### Which share of Bi replaced by Sb brings BiI3 (R-3) to the set mean nearest-neighbour distance

Goal: find the share of Bi replaced by Sb at which the mean nearest-neighbour distance of BiI3 (R-3) reaches 3.09 Å, within 0.01 Å. Calculations with PET-OMat-S+D3(BJ) in UPET answer this. Calculations are available at 0, 25, 50, 75 and 100 % and at no other settings.

At 50 % the result is 3.04 Å.

This falls short, and the right direction is not yet known. A second run at 75 % gives 3.03 Å.

The last step went the wrong way, so the next run is at 25 %, on the other side. It gives 3.06 Å.

Right direction, but too short a step. Going further, to 0 %, gives 3.08 Å.

Close enough to 3.09 Å, and the search stops here.